Problem: for TiAl3 (I4/mmm), which pressure brings the volume per atom to 15.61 Å³ within 0.04 Å³? Each trial is an r2SCAN calculation in VASP. Runs are possible only at 0, 1.5, 3 and 6 GPa.

At 1.5 GPa, the first run gives 15.42 Å³.

Because pressure lowers the volume per atom, a result that is too low calls for 0 GPa next. It gives 15.62 Å³. This lies within the tolerance, so the search ends after two runs.